The question here is what biaxial strain in the (0001) plane brings the maximum zone-centre phonon frequency without LO shift of Si (P6_3/mmc) to 508 cm⁻¹, to within 1 cm⁻¹. Calculations with r2SCAN in the unnamed plane-wave code answer it. Calculations were possible at 0, +1.2, +2.4 and +3.6 %, and at no other settings.

At 0 % the result is 514 cm⁻¹.

The value from the first run is too high, and that run used the end setting of the range. So the only settings worth trying are on the opposite side. With +1.2 % the result is 508 cm⁻¹.

This one is inside the tolerance, and the search ends with two runs.